We look for the biaxial strain in the (001) plane that gives TiCoSb (half-Heusler) a density of 7.76 g/cm³, to within 0.01 g/cm³. Each run is an LDA calculation in Quantum ESPRESSO. We may pick from 0, +0.8, +1.6 and +2.4 %. No other setting can be run.

Run one is at 0 %. It yields 7.92 g/cm³. Here the result is too high. It is known that stretching a crystal usually lowers its density. Following this, we try +1.6 %. It yields 7.76 g/cm³. The result matches 7.76 g/cm³ within the tolerance. We stop here.